**Share of Si replaced by C needed for a given lattice parameter a in Si (P4_32_12)**

Calculations with r2SCAN, run in GPAW, were used to find the share of Si replaced by C that brings the lattice parameter a of Si (P4_32_12) to 5.357 Å, allowing a deviation of 0.100 Å. For this question the available runs cover 0, 33.3, 58.3, 75 and 100 % only.

The first run, at 33.3 %, gives 5.098 Å. Since the result is too low and one run cannot indicate the direction, 0 % is tried next, with the result 5.678 Å. Between the neighbouring settings 0 % and 33.3 % the result passes the target of 5.357 Å, but neither of them lands within the tolerance. The best available is 33.3 %, which gives 5.098 Å, and a straight line drawn between the two results meets the target at about 18 %.